Strain along [11-20] under uniaxial stress needed to reach a target transverse strain for ZrHfNbN3 (P-3m1)

Sought here is the strain along [11-20] under uniaxial stress that gives ZrHfNbN3 (P-3m1) a transverse strain of -0.6 % within 0.1 %. The values come from PBE in VASP. Sampling is restricted to -2, -1, +1 and +2 %, with nothing in between.

The search begins at +1 %, with a result of -0.3 %. The value so far is too high. Since a crystal that is stretched in one direction usually shrinks across it, the next run moves to +2 %, which gives -0.6 %. After two runs, +2 % gives -0.6 %, which meets the target of -0.6 %.